# Setting the biaxial strain in the (111) plane to obtain a given volume per atom for CdS (zinc blende)

For CdS (zinc blende), we search for the biaxial strain in the (111) plane that gives a volume per atom of 24.6 Å³, within 0.1 Å³, using PBEsol as implemented in GPAW 26.7.0. We compute this quantity only at -2.25, -1.5, -0.75 and 0 %.

We start at -2.25 % and obtain 24.0 Å³.
Because stretching a crystal usually gives it more volume and the present value is too low, we choose -0.75 % as the next setting. It gives 24.4 Å³.
Drawing a straight line through the two latest results places the target at about 0.00 %. At the nearest setting, 0 %, we find 24.6 Å³.
The result meets the tolerance, and no further runs are needed.